## Finding the thickness of a film with (110) faces that gives PbS (rock salt) a chosen surface energy

At what thickness of a film with (110) faces does the surface energy of PbS (rock salt) reach 0.581 J/m², within 0.008 J/m²? Calculations with PBEsol in GPAW answer this. The choice of settings is fixed. Calculations can be done at 6.3, 10.4, 14.6 and 18.8 Å, and at no other values.

The search begins at 10.4 Å, with a result of 0.639 J/m². That is too high. One run does not show which way to go. So a second run follows at 14.6 Å. It gives 0.597 J/m². The change helped, but the target is not reached yet. Next is 18.8 Å, further along. It gives 0.577 J/m². This is within the tolerance. The search ends.

The next table collects the runs described above. Their order is the order in which they were made.

| thickness (Å) | surface energy (J/m²) |
|---|---|
| 10.4 | 0.639 |
| 14.6 | 0.597 |
| 18.8 | 0.577 |